## Finding the biaxial strain in the (001) plane that gives MnAlInNi (P4/mmm) the wanted maximum atomic spin moment

We looked for the biaxial strain in the (001) plane at which the maximum atomic spin moment of MnAlInNi (P4/mmm) comes to 2.78 μB, give or take 0.01 μB. All runs were done with PBE in VASP 6.6.1. The available runs cover 0, +1, +2 and +3 %, and nothing in between or beyond.

We start at 0 %, which gives 2.72 μB. At the end of the range, the first run gave a value that is too low. That leaves settings on one side only. Next is +2 %, which gives 2.84 μB. From the last two runs, a linear estimate gives roughly +1.0 %. The next run is at +1 %, the nearest available, and gives 2.78 μB. This is close enough to the target of 2.78 μB, and the search ends after three runs.